## Finding the share of In replaced by Al for a set formation energy in MgIn2S4 (spinel)

At which share of In replaced by Al does the formation energy of MgIn2S4 (spinel) come to -0.88 eV/atom, within 0.02 eV/atom? Calculations with PBE in VASP answer this. Runs are possible at 0, 25, 50, 75 and 100 % only.

At 0 %, the first calculation gives -0.81 eV/atom. The first result, from a setting at the end of the range, lies above the target. The remaining settings all lie on one side, and the search picks 25 % from them. This run returns -0.89 eV/atom. This lies within the tolerance, so the search stops here. Exactly -0.88 eV/atom would follow at about 21.9 %, by interpolation between the runs.